We want the strain along [110] under uniaxial stress at which TiGa3 (I4/mmm) has a volume per atom of 15.94 Å³, give or take 0.02 Å³. I used PBE in VASP to find it. I can only run it at -3, -2, -1 and 0 %.

The first run, at -1 %, gives 15.81 Å³. Right now the value is too low. Since stretching a crystal usually gives it more volume, I moved to 0 %. The value there is 15.93 Å³. That is close enough to the target of 15.94 Å³, and I stopped there.